### Finding the biaxial strain in the (0001) plane that gives Ti2CN (R-3m) a chosen density

Goal: a density of 5.22 g/cm³ for Ti2CN (R-3m), within 0.01 g/cm³, by choosing the biaxial strain in the (0001) plane. Method: PET-OMAD-S, run in UPET. Only the settings 0, +1, +2 and +3 % are open to us.

The first run, at 0 %, gives 5.29 g/cm³. At this point the value is too high. A known fact helps here: stretching a crystal usually lowers its density. It points the search toward +2 %. The value for +2 % is 5.14 g/cm³. A linear estimate from the last two runs points to about +0.9 %. The closest setting we can use is +1 %. The result there is 5.22 g/cm³. The target was 5.22 g/cm³. This result lies within the tolerance, so we stop after three runs.